At what biaxial strain in the (0001) plane does CdHgSeS (P3m1) have a density of 6.94 g/cm³, within 0.01 g/cm³? This is determined by calculation, using Stillinger-Weber in LAMMPS 22 Jul 2025. Runs are limited to -3, -2, -1 and 0 %, and no intermediate settings are available.

The initial run was made at -2 % and gave 6.85 g/cm³. The result stands too low, and stretching a crystal usually lowers its density. On that basis -3 % is chosen next and gives 6.94 g/cm³. This meets the target of 6.94 g/cm³ within tolerance. The search is complete after two runs.